Calculations with GLLB-SC in GPAW 26.7.0 were run to find the biaxial strain in the (001) plane that brings the minimum direct gap of Pb3Se2S (Immm) to 0.990 eV, within 0.010 eV. Before these calculations, all structures had been relaxed with PBE. Only the following settings are available for the runs: -1.2, 0, +1.2 and +2.4 %.

The search begins at 0 %, which gives 1.132 eV. Too high so far. A single run cannot show the direction, so the next run is at +2.4 %, which gives 1.191 eV. At -1.2 %, on the opposite side, the result is 0.992 eV. With this, the search is complete after three runs.